The task is to pick from 14 crystals that contain oxygen the one whose Young's modulus is 57.08 GPa, to within 7.00 GPa. Each candidate in turn is calculated with SevenNet-l3i5, using SevenNet. Each candidate's formation energy, taken from earlier calculations:

```
candidate                 formation energy (eV/atom)
LuSc2AlO6 (R3)                                 -3.39
NbGaO4 (P2_1/c)                                -2.04
ScAl3O6 (R3)                                   -3.10
LaYScAlO6 (R3)                                 -3.37
MgZn5O6 (P31m)                                 -1.64
LiInSnO4 (Pmc2_1)                              -1.72
ZrGe2S2O4 (P1)                                 -1.56
Ba2TiTaO6 (Fm-3m)                              -3.02
YAlO3 (cubic perovskite)                       -3.19
Ba3ZrHf2O9 (P4/mmm)                            -3.33
ZrHf2SnO8 (Cm)                                 -2.99
LaLuZr2O7 (Imma)                               -3.43
Sr2TaSnO6 (C2/m)                               -2.56
ZrHf4O10 (C2/m)                                -3.43
```

In crystals that contain oxygen, a higher formation energy tends to come with a lower Young's modulus. Earlier results show this, and it steers the next pick. First comes LaLuZr2O7, with a result of 206.97 GPa. This lies above the target. We move to a higher formation energy and pick NbGaO4 (-2.04 eV/atom). It gives 223.56 GPa. The rule of thumb failed for NbGaO4. Its result is further from the target, so formation energy is not the whole story. The search continues. Since the value is too high, the next candidate has a higher formation energy. That is ZrGe2S2O4, with -1.56 eV/atom. Its result is 53.27 GPa. ZrGe2S2O4 gives 53.27 GPa and so meets the target. That took three runs.